Goal: find which of 9 crystals of space group P-62m has a density of states near the Fermi level of 0.295 states/eV per atom, within 0.020 states/eV per atom. Candidates are calculated one at a time with PBEsol in the unnamed code. For each candidate, the volume per atom from earlier calculations is listed below.

```json
[
  {"candidate": "Ni6SiGe2", "volume per atom (Å³)": 11.29},
  {"candidate": "Zr2Si", "volume per atom (Å³)": 19.27},
  {"candidate": "Sc2Si", "volume per atom (Å³)": 19.58},
  {"candidate": "Pt6SiGe2", "volume per atom (Å³)": 14.90},
  {"candidate": "InAg5", "volume per atom (Å³)": 17.33},
  {"candidate": "InCu5", "volume per atom (Å³)": 12.84},
  {"candidate": "Ti2Si", "volume per atom (Å³)": 15.33},
  {"candidate": "InPd5", "volume per atom (Å³)": 15.27},
  {"candidate": "Pd6SiGe2", "volume per atom (Å³)": 14.41}
]
```

Earlier results show that for crystals of space group P-62m the volume per atom and the density of states near the Fermi level mostly rise together: a larger volume per atom, a higher density of states near the Fermi level. The choice follows this rule.

Run 1, Ti2Si: 0.569 states/eV per atom. The result is above the target, so the next candidate has a smaller volume per atom. InCu5, at 12.84 Å³, gives 0.302 states/eV per atom. This crystal fits the target within tolerance, so the search stops here.